The task is to find which of 11 crystals of space group I4/mmm that contain oxygen has a maximum zone-centre phonon frequency without LO shift of 673.9 cm⁻¹, within 10.0 cm⁻¹. The maximum zone-centre phonon frequency without LO shift is calculated for one candidate at a time, with CHGNet 0.3.0 in the chgnet package. For each candidate, the mean atomic mass is known in advance, as the following table shows.

```
candidate	mean atomic mass (u)
Bi2TeO2	115.5
K2La2Hf3O10	61.9
Sr2TiO4	41.0
La2CoO4	57.2
Bi2SeO2	105.8
K2La2V3O10	39.3
Bi2SO2	96.4
Nd2FeO4	58.3
Ba2SnO4	65.3
Sr2SnO4	51.1
Sr2ZrO4	47.2
```

Since earlier results for crystals of space group I4/mmm that contain oxygen show that a higher mean atomic mass mostly comes with a lower maximum zone-centre phonon frequency without LO shift, we choose the next candidate with this in mind.

K2La2V3O10 is calculated first, and its maximum zone-centre phonon frequency without LO shift is 811.5 cm⁻¹. The result is too high, so we pick K2La2Hf3O10, which has a higher mean atomic mass of 61.9 u. Its calculation gives 742.5 cm⁻¹. The value is too high. A higher mean atomic mass should help, so we take Ba2SnO4, whose mean atomic mass is 65.3 u, and obtain 511.8 cm⁻¹. After three runs, the search stops without finding the crystal it was meant to find. The rule behind the search and the values obtained so far place the wanted mean atomic mass between 61.9 u and 65.3 u, but no remaining candidate has a mean atomic mass in that range. Of the crystals computed, K2La2Hf3O10 came closest, with 742.5 cm⁻¹.